The aim of this series is to determine at which biaxial strain in the (010) plane the density of Ba2ZrTiO6 (Pmm2) reaches 5.776 g/cm³, within 0.008 g/cm³. Calculations with MACE-MPA-0 in MACE are used to answer this. The available settings are limited to -0.5, 0, +0.5 and +1 %, and calculations at intermediate values are not possible.

The initial run was made at 0 % and produced 5.836 g/cm³. Because stretching a crystal usually lowers its density, a value that is too high indicates which side of the range to pursue. The run at +0.5 % was chosen on that basis and yields 5.797 g/cm³. A linear estimate from the last two results places the target at about +0.77 %. The run was made at +1 %, the closest setting available, and yielded 5.758 g/cm³. The available settings do not permit a result within the tolerance. The results for +0.5 % and +1 %, which are adjacent, bracket the target of 5.776 g/cm³ without either falling inside the tolerance. The setting +1 % comes nearest, with 5.758 g/cm³, and linear interpolation gives an estimate of about +0.77 % for the target.